We have 13 films with (10-10) faces and want one with a surface energy of 1.554 J/m², allowing 0.050 J/m². Calculations with PBEsol in the unnamed plane-wave code are made for one candidate at a time.

Earlier calculations have already provided the mean nearest-neighbour distance for all candidates. They are collected in the following table.

```json
[
  {"candidate": "Al2Ga3InSb6(10-10)", "crystal structure": "P31m", "film": "6.6 Å", "mean nearest-neighbour distance (Å)": 2.650},
  {"candidate": "Ta2N(10-10)", "crystal structure": "P-31m", "film": "9.1 Å", "mean nearest-neighbour distance (Å)": 2.091},
  {"candidate": "Pt2Si(10-10)", "crystal structure": "P-62m", "film": "5.6 Å", "mean nearest-neighbour distance (Å)": 2.378},
  {"candidate": "Si3Ge6SnPb2(10-10)", "crystal structure": "P31m", "film": "12.4 Å", "mean nearest-neighbour distance (Å)": 2.488},
  {"candidate": "AlAs(10-10)", "crystal structure": "wurtzite", "film": "13.9 Å", "mean nearest-neighbour distance (Å)": 2.429},
  {"candidate": "RhPb(10-10)", "crystal structure": "P6/mmm", "film": "16.4 Å", "mean nearest-neighbour distance (Å)": 2.735},
  {"candidate": "Sn3Te2S(10-10)", "crystal structure": "P-3m1", "film": "15.0 Å", "mean nearest-neighbour distance (Å)": 2.885},
  {"candidate": "CaMg2(10-10)", "crystal structure": "P6_3/mmc", "film": "10.8 Å", "mean nearest-neighbour distance (Å)": 3.206},
  {"candidate": "InNi3(10-10)", "crystal structure": "P6_3/mmc", "film": "4.6 Å", "mean nearest-neighbour distance (Å)": 2.392},
  {"candidate": "FeSn(10-10)", "crystal structure": "P6/mmm", "film": "16.5 Å", "mean nearest-neighbour distance (Å)": 2.582},
  {"candidate": "MgZnO2(10-10)", "crystal structure": "R-3m", "film": "3.5 Å", "mean nearest-neighbour distance (Å)": 1.977},
  {"candidate": "PtTe(10-10)", "crystal structure": "NiAs type", "film": "11.0 Å", "mean nearest-neighbour distance (Å)": 2.758},
  {"candidate": "Al3In3SbAs3P2(10-10)", "crystal structure": "P31m", "film": "6.2 Å", "mean nearest-neighbour distance (Å)": 2.442}
]
```

For films with (10-10) faces, earlier results suggest that mean nearest-neighbour distance and surface energy mostly move in opposite directions. A candidate with a larger mean nearest-neighbour distance is therefore likely to have a lower surface energy, and we choose accordingly.

We begin with Pt2Si(10-10), for which the calculation gives 1.858 J/m².

The value lies above the target. Moving to a larger mean nearest-neighbour distance, we calculate Si3Ge6SnPb2(10-10), whose mean nearest-neighbour distance is 2.488 Å, and get 0.581 J/m².

The last two results, joined by a straight line, reach the target at a mean nearest-neighbour distance of roughly 2.404 Å. InNi3(10-10), with 2.392 Å, is the nearest candidate left, and its result is 1.541 J/m².

That is close enough to the target of 1.554 J/m², so this crystal is our answer.